# Tuning the minimum direct gap of SnO2 (rutile) through the biaxial strain in the (001) plane

At what biaxial strain in the (001) plane does the minimum direct gap of SnO2 (rutile) reach 0.86 eV, within 0.01 eV? Calculations with LDA in GPAW answer the question. These calculations start from structures relaxed with PBEsol. The calculations could be run only at -1.6, -0.8, 0, +0.8 and +1.6 %.

The search begins at −1.6 %, which gives 1.01 eV.

The first run sat at one end of the range of settings, and its result came out too high. That leaves settings on one side only. The next run, at −0.8 %, gives 0.93 eV.

Drawing a straight line through the last two results points to about −0.10 %. The closest setting we can use is 0 %. It gives 0.86 eV.

This result is close enough to the target of 0.86 eV. The search is over after three runs.